### Searching crystals of space group Cmcm for a chosen maximum zone-centre phonon frequency without LO shift

We have 13 crystals of space group Cmcm. We want one with a maximum zone-centre phonon frequency without LO shift of 438.1 cm⁻¹, give or take 20.0 cm⁻¹. Each candidate is calculated separately with HSE06 in the unnamed plane-wave code.

Earlier calculations give the volume per atom of each candidate. The table below lists these values.

| candidate | volume per atom (Å³) |
|---|---|
| MoB | 10.1 |
| VGa | 13.9 |
| ZrSn2 | 22.8 |
| ZrGe2 | 18.1 |
| ZrV2C | 12.7 |
| ZrPb2 | 25.1 |
| VSi2 | 12.8 |
| ZrGa2 | 18.3 |
| TiV2C | 11.3 |
| TiSi2 | 14.0 |
| NbV2C | 11.7 |
| BaAsF | 24.3 |
| Ti2V | 15.7 |

For crystals of space group Cmcm, a larger volume per atom mostly goes with a lower maximum zone-centre phonon frequency without LO shift. Earlier results show this. It helps us pick the next candidate.

The search starts at ZrV2C. There the maximum zone-centre phonon frequency without LO shift is 523.2 cm⁻¹. The value lies above the target. The next candidate should have a larger volume per atom. Ti2V has 15.7 Å³, and it gives 285.4 cm⁻¹. A linear estimate from the last two results places the target near a volume per atom of 13.8 Å³. The closest remaining candidate is VGa, at 13.9 Å³, giving 323.9 cm⁻¹. This falls short of the target. Next we look for a smaller volume per atom. We take VSi2, whose volume per atom is 12.8 Å³. It yields 474.4 cm⁻¹. After four runs, the search has not found the crystal it was looking for. The search rule and the results so far both point to a volume per atom between 12.8 Å³ and 13.9 Å³. We checked the remaining candidates against this range. None of them falls inside it. For comparison, the closest result was 474.4 cm⁻¹, for VSi2.